The question is which of 12 crystals that contain indium has a band gap of 1.52 eV, within 0.09 eV. The band gap is calculated with rSCAN in VASP, one candidate at a time. The crystal structures were relaxed beforehand with r2SCAN, not with the method used for these values.

The table below gives the known mean atomic mass of each candidate.

```
candidate          mean atomic mass (u)
Al2Ga2InN5 (R3m)                   37.8
AlIn5N6 (R3)                       57.1
YSc4InN6 (Amm2)                    39.0
Ga2In2Sb3As (Pm)                  101.2
In3As2N (P3m1)                     84.7
InAuBi (P4/nmm)                   173.6
AlIn7N8 (Pm)                       58.9
Sr2VInO6 (P4/mmm)                  43.7
La2ScInO6 (R3)                     53.4
Hf2InAgO6 (I-42m)                  67.6
AlInO3 (Cm)                        38.0
Y2ScIn3N6 (C2)                     54.3
```

Among crystals that contain indium, a higher mean atomic mass has mostly gone together with a smaller band gap in earlier results, and we can use that to pick candidates.

The calculation for AlInO3, the first candidate, gives 2.37 eV.

To bring the value down, the next candidate needs a higher mean atomic mass. That is AlIn7N8, with 58.9 u, which gives 0.37 eV.

A linear estimate from the last two results suggests a mean atomic mass of about 46.9 u. Among those left, Sr2VInO6 is closest with 43.7 u. Its result is 0.00 eV.

Contrary to the rule of thumb, Sr2VInO6 ends up further from the target, so other things besides the mean atomic mass matter. We are below the target, so I chose YSc4InN6, which has a lower mean atomic mass (39.0 u). The calculation gives 1.44 eV.

So this crystal is the one, found after four runs.